The question was at which biaxial strain in the (001) plane the density of AlNiCu2 (P2/m) comes to 7.194 g/cm³, within 0.010 g/cm³. I answered it by calculations with PBE in VASP 6.6.1. Please keep in mind that the runs are restricted to -1, -0.5, 0, +0.5 and +1 %.

At 0 %, the first calculation gave 7.245 g/cm³. It is known that stretching a crystal usually lowers its density. As the value was too high, the next run used +0.5 %, and the result was 7.198 g/cm³. As this is within the tolerance, no further runs were needed. The search took two runs in total.